There are 11 films with (11-20) faces to choose from. We want one whose surface energy is 0.31 J/m², within 0.06 J/m², and we calculate one candidate at a time with SevenNet-0 in SevenNet 0.13.0.

We start from values found in earlier calculations. The following table gives the mean nearest-neighbour distance for each candidate.

<table>
<tr><th>candidate</th><th>crystal structure</th><th>film</th><th>mean nearest-neighbour distance (Å)</th></tr>
<tr><td>Si3PbC4(11-20)</td><td>P3m1</td><td>4.9 Å</td><td>1.847</td></tr>
<tr><td>WMoN2(11-20)</td><td>P3m1</td><td>5.8 Å</td><td>1.959</td></tr>
<tr><td>MgCd2Te3(11-20)</td><td>P3m1</td><td>4.6 Å</td><td>2.771</td></tr>
<tr><td>Cs2TiPCl(11-20)</td><td>P-6m2</td><td>8.5 Å</td><td>3.031</td></tr>
<tr><td>Cu2TeSe(11-20)</td><td>P-6m2</td><td>8.1 Å</td><td>2.526</td></tr>
<tr><td>LiAlS2(11-20)</td><td>R3m</td><td>7.5 Å</td><td>2.234</td></tr>
<tr><td>In3SbAsP(11-20)</td><td>P3m1</td><td>8.7 Å</td><td>2.651</td></tr>
<tr><td>MoP(11-20)</td><td>WC type</td><td>4.9 Å</td><td>2.437</td></tr>
<tr><td>TiWC2(11-20)</td><td>P-6m2</td><td>3.6 Å</td><td>2.007</td></tr>
<tr><td>CsGeBr3(11-20)</td><td>R3m</td><td>16.0 Å</td><td>2.791</td></tr>
<tr><td>LiBiO3(11-20)</td><td>R-3c</td><td>10.8 Å</td><td>1.976</td></tr>
</table>

For films with (11-20) faces, earlier results suggest a pattern. Where the mean nearest-neighbour distance is larger, the surface energy is mostly lower. We let this guide the search. The first candidate is TiWC2(11-20), which gives 2.02 J/m². Too high. To bring the value down, we move to a larger mean nearest-neighbour distance. The next candidate is CsGeBr3(11-20) with 2.791 Å, and it gives 0.03 J/m². A straight line through the last two results puts the target at a mean nearest-neighbour distance of about 2.681 Å. Of the crystals left, In3SbAsP(11-20) comes nearest, with 2.651 Å. It gives 0.35 J/m². This is within the tolerance of the target, so this crystal is the one we were looking for.